## Screening crystals of space group R-3m for a given minimum direct gap

Here we search 9 crystals of space group R-3m for a minimum direct gap of 1.192 eV, allowing 0.030 eV. The calculations use MS2 in VASP and treat one candidate at a time. The crystal structures were not relaxed with the same method. That step had already been done with PBE. The following table shows the mean atomic mass for all candidates, taken as known.

| candidate | mean atomic mass (u) |
|---|---|
| LiSbO2 | 40 |
| K3Au3Sb2 | 119 |
| LiAsO2 | 28 |
| Mg4SiGe | 33 |
| LiPO2 | 17 |
| Rb3Au3Sb2 | 136 |
| LiBiO2 | 62 |
| Cs4HfSnI12 | 131 |
| Pb2SeS | 131 |

To choose among the candidates, we use a trend seen in earlier results for crystals of space group R-3m: those with a higher mean atomic mass mostly show a smaller minimum direct gap.

The first candidate is LiBiO2, and its minimum direct gap comes out as 1.437 eV.

This is too high, so we turn to a crystal with a higher mean atomic mass: K3Au3Sb2, whose mean atomic mass is 119 u. It gives 1.180 eV.

This is close enough to the target, so we have found the crystal in question.